**Determination of the share of In replaced by Ga that yields a target lattice parameter c in AlIn4As3P2 (Cm)**

For AlIn4As3P2 (Cm), the share of In replaced by Ga is sought that yields a lattice parameter c of 5.822 Å, with a tolerance of 0.020 Å. Answers are obtained from r2SCAN calculations carried out with VASP 6.6.1. Runs could be performed exclusively at 0, 25, 50, 75 and 100 %, and no intermediate settings were considered.

An initial calculation at 100 % yields 5.578 Å. A result that is too low at the outermost setting leaves only one direction open. The subsequent run therefore used 50 %, for which the value was 5.776 Å. The last step went in the right direction but not far enough, so the next run is made further on, at 0 %. It gives 5.931 Å. A linear estimate from the last two runs gives about 35 %. The nearest setting that can be used is 25 %, yielding 5.826 Å. This falls within the tolerance, and the search is accordingly concluded.

The following table summarises all runs in the order in which they were performed.

```
share replaced (%)  c (Å)
100                 5.578
50                  5.776
0                   5.931
25                  5.826
```